## Finding the biaxial strain in the (0001) plane that gives SiSnC2 (R3m) a set density

PBEsol calculations in GPAW are used to find the biaxial strain in the (0001) plane at which SiSnC2 (R3m) has a density of 5.36 g/cm³, to within 0.01 g/cm³. The available settings are 0, +0.8, +1.6 and +2.4 %, and no runs can be made at other values.

Starting at 0 %, the result is 5.43 g/cm³.

The value so far is too high. Since stretching a crystal usually lowers its density, the next setting is +0.8 %, which gives 5.36 g/cm³.

That is near enough to 5.36 g/cm³, so the search ends after two runs.